Which of 12 films with (110) faces reaches a surface energy of 1.744 J/m², within 0.100 J/m²? To answer this, the surface energy is calculated with r2SCAN in VASP, one candidate after another. For each of the candidates, the mean nearest-neighbour distance is known from previous calculations, as summarised in the table that follows.

```json
[
  {"candidate": "CrB(110)", "crystal structure": "I4_1/amd", "film": "4.1 Å", "mean nearest-neighbour distance (Å)": 1.892},
  {"candidate": "TiNbRu2(110)", "crystal structure": "Heusler", "film": "6.6 Å", "mean nearest-neighbour distance (Å)": 2.634},
  {"candidate": "GaCuS2(110)", "crystal structure": "I-42d", "film": "11.3 Å", "mean nearest-neighbour distance (Å)": 2.251},
  {"candidate": "Li2CdGe(110)", "crystal structure": "Heusler", "film": "6.7 Å", "mean nearest-neighbour distance (Å)": 2.686},
  {"candidate": "TaP(110)", "crystal structure": "I4_1md", "film": "7.1 Å", "mean nearest-neighbour distance (Å)": 2.454},
  {"candidate": "MgTe2(110)", "crystal structure": "Pa-3", "film": "12.4 Å", "mean nearest-neighbour distance (Å)": 2.809},
  {"candidate": "TiO2(110)", "crystal structure": "I4_1/amd", "film": "4.0 Å", "mean nearest-neighbour distance (Å)": 1.829},
  {"candidate": "RbBr(110)", "crystal structure": "rock salt", "film": "12.4 Å", "mean nearest-neighbour distance (Å)": 3.400},
  {"candidate": "CoNiSiGe(110)", "crystal structure": "Pmm2", "film": "4.4 Å", "mean nearest-neighbour distance (Å)": 2.329},
  {"candidate": "AlN(110)", "crystal structure": "rock salt", "film": "10.0 Å", "mean nearest-neighbour distance (Å)": 1.957},
  {"candidate": "Al2NiRh(110)", "crystal structure": "P4/mmm", "film": "4.1 Å", "mean nearest-neighbour distance (Å)": 2.471},
  {"candidate": "ScNiSb(110)", "crystal structure": "half-Heusler", "film": "6.4 Å", "mean nearest-neighbour distance (Å)": 2.547}
]
```

For films with (110) faces, earlier results indicate that a larger mean nearest-neighbour distance mostly comes with a lower surface energy. This relation is used to direct the search.

1. The search begins with GaCuS2(110), whose surface energy comes out as 0.545 J/m².
2. Because the value is below the target, TiO2(110) is tried next, since its mean nearest-neighbour distance of 1.829 Å is smaller. It returns 1.738 J/m².

The search therefore ends with this crystal, which matches the target of 1.744 J/m² after two runs.